We look for the pressure at which SnBi2P2I2 (R3m) has a lattice parameter a of 3.898 Å. A deviation of up to 0.008 Å is accepted. Each run is an LDA calculation with SIESTA 5.4.2. Runs are only possible at 0, 1.5, 3 and 6 GPa.

At 0 GPa, the first calculation gives 3.946 Å. The last result is too high. The relevant physics is that pressure usually shortens the lattice parameters. 3 GPa lies on the side this suggests. Its result is 3.859 Å.

A straight line through the last two runs reaches the target at about 1.7 GPa. The nearest available setting is 1.5 GPa, which gives 3.899 Å. That is within the tolerance of the target. The search ends here.

Below is a record of each run. The first row is the first run made.

| pressure (GPa) | a (Å) |
|---|---|
| 0 | 3.946 |
| 3 | 3.859 |
| 1.5 | 3.899 |